Target: a mean nearest-neighbour distance of 3.116 Å (tolerance 0.020 Å) among 13 crystals that contain iodine. I run PBE+D3(BJ) in the unnamed code on one candidate after another. The candidates with their known mean atomic mass:

| candidate | mean atomic mass (u) |
|---|---|
| SbI3Cl8 (P-1) | 65.5 |
| CdPbI4 (R-3m) | 137.9 |
| Be2IBr3 (Cm) | 64.1 |
| Cd2AsI (R3m) | 106.7 |
| NaIn2CuI8 (P3m1) | 110.9 |
| KYI2F2 (R3m) | 70.0 |
| InCuI4 (R-3m) | 114.3 |
| BiSbS2I2 (Pmn2_1) | 108.1 |
| CrI3 (P3_112) | 108.2 |
| BiSb2I2Cl (Pmc2_1) | 123.6 |
| LaIO (P4/nmm) | 93.9 |
| ZnPbI4 (R-3m) | 130.0 |
| Bi2SI2O (P-4m2) | 120.0 |

My choice follows earlier results for crystals that contain iodine, in which a higher mean atomic mass mostly came with a larger mean nearest-neighbour distance. First candidate: CrI3. Its mean nearest-neighbour distance comes out as 2.709 Å. That is below the target. I move to a higher mean atomic mass and take CdPbI4 (137.9 u), which gives 3.122 Å. This is the crystal I was looking for, and the search ends after two runs.